This section looks for the biaxial strain in the (10-10) plane at which the volume per atom of ScAl2GaO6 (R3) is 9.763 Å³, within 0.020 Å³. All runs use LDA in VASP. The accessible settings are limited to 0, +1.2, +2.4 and +3.6 %, and no intermediate values can be run.

Starting at 0 %, the result is 9.346 Å³.
Because stretching a crystal usually gives it more volume, a value that is too low indicates which side to search next. The choice is +1.2 %, giving 9.486 Å³.
From a linear estimate through the last two runs, the target lies near +3.6 %. The run at +3.6 %, the closest available, gives 9.777 Å³.
Here the result falls within the tolerance, which concludes the search.